### Finding the share of O replaced by N that sets the gap between filled and empty levels of Li2PdO2 (Immm)

The task is to find the share of O replaced by N at which Li2PdO2 (Immm) has a gap between filled and empty levels of 0.950 eV, within 0.005 eV. Each trial is an r2SCAN+D3(BJ)-ATM calculation in the unnamed code. The crystal structures had been relaxed beforehand with PBE. Runs are available at 0, 4.17, 6.25 and 10 % only, so the answer must be sought among these settings.

A first calculation at 0 % yields 1.538 eV. The opening run, at an extreme setting, gave too high a value. That leaves settings on a single side. Next is 6.25 %, with a result of 0.947 eV. This meets the target of 0.950 eV within the tolerance, and the search ends after two runs. If we interpolate between the calculated points, exactly 0.950 eV corresponds to about 6.22 %.